Finding the right share of Te replaced by S for a target lattice parameter a of Sc2GeTe3Se (Imm2)

We want to find the share of Te replaced by S at which Sc2GeTe3Se (Imm2) has a lattice parameter a of 5.53 Å, to within 0.02 Å. The calculations use PET-OMAD-S in UPET. Calculations can be done at 0, 33.3, 66.7 and 100 % and at no other settings.

A first run at 66.7 % comes out at 5.28 Å.

That is too low, and one run cannot tell us which way to go, so we try 33.3 % next. It gives 5.54 Å. This is within the tolerance, and no further runs are needed.